Using the unnamed code with r2SCAN, several runs were made to find the share of P replaced by Te at which AlP (wurtzite) has a lattice parameter c of 6.3584 Å, allowing a difference of 0.0020 Å. It should be kept in mind that runs are possible only at 0, 4.17, 6.25 and 12.5 %.

The search starts at 0 %, where the result is 6.3534 Å.

Since the first result was too low and it came from the setting at the very end of the range, the search had to move in the only direction left. This led to 4.17 %, which gave 6.3577 Å. With this value inside the tolerance, the search is finished.